For 9 crystals that contain tantalum, the effective electron mass is computed one by one with WC using SIESTA, until a value of 0.605 mₑ within 0.030 mₑ is found. The calculations were performed on structures previously relaxed at the PBEsol level. Earlier calculations have given the band gap for every candidate. These values are collected below.

| candidate | structure | band gap (eV) |
|---|---|---|
| Li16Ta2P8O | R-3 | 1.78 |
| Lu2ScTaO7 | Ama2 | 3.28 |
| ScTaSn2O6 | Fm-3m | 1.79 |
| NaLiTaNbO6 | R3 | 3.03 |
| Sr2ScTaO6 | P4/mmm | 1.29 |
| TaNb3O10 | P1 | 2.57 |
| Na2TaNbO6 | R3 | 2.51 |
| TaNbIn2O8 | P2 | 3.27 |
| Li16Ta2As8O | R-3 | 1.71 |

For crystals that contain tantalum, a larger effective electron mass has mostly been found together with a larger band gap in earlier results, and candidates are chosen on this basis. The search is begun with TaNb3O10, for which 1.321 mₑ is obtained. As the value lies above the target, Li16Ta2As8O is selected, having a smaller band gap of 1.71 eV. It gives 0.470 mₑ. A straight line through the last two results puts the target at a band gap of about 1.85 eV. Of the candidates left, ScTaSn2O6 comes nearest, at 1.79 eV. It gives 0.245 mₑ. For ScTaSn2O6, the rule of thumb fails, as the result departs from the target. Other factors besides the band gap must play a part, and the search proceeds. Since the result is too low, a larger band gap is required. The candidate Na2TaNbO6 (2.51 eV) gives 0.599 mₑ. The crystal looked for is thus identified, its result matching the target of 0.605 mₑ.